From 16 crystals of space group R3m that contain carbon, a crystal is to be identified whose elastic constant C33 is 461 GPa, within 10 GPa. The elastic constant C33 is obtained one candidate at a time from MACE-MPA-0 calculations in MACE 0.3.16.

Earlier calculations provide the volume per atom for every candidate, as shown below.

| candidate | volume per atom (Å³) |
|---|---|
| TaAlSiC | 13.268 |
| ZrHfCO | 12.463 |
| CuSeCN | 19.819 |
| MgPbSeC | 23.805 |
| NbVBC | 10.617 |
| TaWCN | 10.670 |
| ZrHf4C4O | 12.528 |
| NbSiC2 | 12.740 |
| TiVSiC | 12.402 |
| Ti5AlRuC3 | 12.684 |
| HfWSiC | 14.046 |
| Al2CO | 11.638 |
| HfSi4C5 | 11.694 |
| HfWMoC2 | 12.537 |
| TiTaC | 13.484 |
| TaSi7C8 | 11.027 |

The choice is guided by earlier results for crystals of space group R3m that contain carbon: where the volume per atom is larger, the elastic constant C33 mostly takes a smaller value. Starting with TiTaC, the calculated elastic constant C33 is 281 GPa. To raise the result, the search moves to a smaller volume per atom: NbVBC, with 10.617 Å³, gives 462 GPa. This lies within the tolerance, and the crystal is accordingly the one sought.